Among 10 crystals that contain boron, one with an estimated Vickers hardness of 6.59 GPa to within 0.70 GPa is sought. Candidates are calculated one after another, using PET-MAD-S 1.6 in UPET 0.3.1. The table below lists the formation energy of each candidate, taken from earlier calculations.

```
candidate  structure  formation energy (eV/atom)
AlInBAs3          Cm                      −0.201
BN          wurtzite                      −1.338
Al3B2AsP4        R3m                      −0.284
Ga2BSb3         P3m1                       0.083
B6AsP5            Cm                      −0.422
GaB2P3         I-4m2                      −0.327
InBAsP         P-4m2                      −0.004
Al3GaB2P6         Cm                      −0.410
InBSb2          P3m1                       0.343
GaBSbAs          R3m                      −0.034
```

Earlier results show that for crystals that contain boron the estimated Vickers hardness is mostly lower when the formation energy is higher. The choice of candidates follows this trend. Starting with GaB2P3, the calculated estimated Vickers hardness is 15.80 GPa. The result is too high. The next candidate therefore has a higher formation energy: GaBSbAs, at −0.034 eV/atom, which gives 8.80 GPa. The last two results, taken on a straight line, reach the target at a formation energy of approximately 0.059 eV/atom. The candidate closest to this value is Ga2BSb3 (0.083 eV/atom), for which the result is 5.75 GPa. A linear estimate from the last two results puts the target near a formation energy of 0.051 eV/atom. The nearest remaining candidate is InBAsP (−0.004 eV/atom), which yields 7.21 GPa. This meets the target within the tolerance, and the crystal sought is thus identified.